At which strain along [010] under uniaxial stress does TaNbO5 (C2/m) reach a mean nearest-neighbour distance of 1.926 Å, within 0.002 Å? PET-OMat-S calculations in UPET answer this. The search is restricted to the settings -2, -1, 0, +1 and +2 %.

First, at 0 %, the result is 1.952 Å. The value is too high. Since stretching a crystal usually moves its atoms apart, the next setting is -1 %, which gives 1.936 Å. A straight line through the last two runs reaches the target near -1.6 %. The nearest available setting, -2 %, gives 1.926 Å. The target of 1.926 Å is met within the tolerance, and the search stops here.

The table below gathers these runs in sequence.

| strain (%) | mean nearest-neighbour distance (Å) |
|---|---|
| 0 | 1.952 |
| -1 | 1.936 |
| -2 | 1.926 |